**The pressure required for a given lattice parameter c of VHI (P6_3/mmc)**

The question considered here is at which pressure the lattice parameter c of VHI (P6_3/mmc) reaches 6.99 Å, to within 0.02 Å. It is answered by calculations with PBE in GPAW 26.7.0. Only the settings 0, 2, 4 and 6 GPa are accessible to calculation.

A first calculation at 0 GPa yields 7.14 Å. The next run uses 2 GPa and gives 7.03 Å. This setting was chosen because the value so far was too high, and pressure usually shortens the lattice parameters. The last step went in the right direction but not far enough. The next run, at 4 GPa, gives 6.93 Å. For the neighbouring settings 2 GPa and 4 GPa, the results lie on either side of the target of 6.99 Å. Neither is close enough to it. A linear estimate puts the target at about 2.8 GPa, and the closest of the available settings is 2 GPa, which gives 7.03 Å.